### Candidate selection for a required density among crystals that contain sulfur

We require a crystal, from 14 crystals that contain sulfur, whose density is 3.736 g/cm³ (tolerance 0.100 g/cm³). Each candidate is calculated in turn with CP2K 2026.2 at the PBE level. The mean atomic mass of each candidate is already known and is listed below.

| candidate | structure | mean atomic mass (u) |
|---|---|---|
| Sn3PbS4 | R-3m | 86.45 |
| ZrHf2TiS8 | I-42m | 62.71 |
| Nb2S5 | C2/m | 49.44 |
| Cd6TeSe3S2 | C2 | 91.92 |
| Zn4CdTe2Se2S | Cm | 81.91 |
| Rb2PtS2 | Immm | 86.03 |
| ZrMoS5 | Pm | 49.64 |
| ScAlGaInS6 | R3 | 44.88 |
| Ti2FeSeS3 | Cm | 46.68 |
| Ca2ZrHfS6 | R3 | 54.22 |
| Li2S | antifluorite | 15.31 |
| Zn5CdS6 | P3m1 | 52.64 |
| Hg5Se2S3 | R3m | 125.71 |
| ZrHfS4 | I4_1/a | 66.33 |

Earlier results for crystals that contain sulfur show that those with a higher mean atomic mass mostly have a higher density. This guides the choice of candidates. Starting with ZrHfS4, the density comes out at 5.266 g/cm³. Since the value is too high, the search moves to a lower mean atomic mass and takes ScAlGaInS6 (44.88 u), which yields 3.716 g/cm³. This crystal fits the target, and the search stops here.